Which strain along [010] under uniaxial stress brings the volume per atom of ZnSiO3 (C2/m) to 9.37 Å³? We accept anything within 0.01 Å³. To find out, we run PBEsol in VASP. There are runs at -2.25, -1.5, -0.75 and 0 %. Those are the only settings we can use.

At -1.5 %, the first run gives 9.42 Å³. Right now we are too high. From physics, stretching a crystal usually gives it more volume. So the next run should use -2.25 %. That run gives 9.37 Å³. This meets the target 9.37 Å³ within the tolerance. No more runs are needed.